For Ta2W3N5 (Cm), we look for the biaxial strain in the (010) plane that gives a mean nearest-neighbour distance of 2.1698 Å within 0.0030 Å. The mean nearest-neighbour distance is calculated with r2SCAN, using VASP 6.6.1. Only the following settings can be used in a run: -1.5, 0, +1.5 and +3 %.

At +3 %, the first run gives 2.2231 Å. At this point the result is too high. It is known that stretching a crystal usually moves its atoms apart. Applying this, the next setting is 0 %, and the run gives 2.1930 Å.

The linear estimate from the last two runs is about -2.3 %. At -1.5 %, the nearest available setting, the result is 2.1712 Å. No further runs are needed, because this value is within the tolerance. In total, the search took three runs.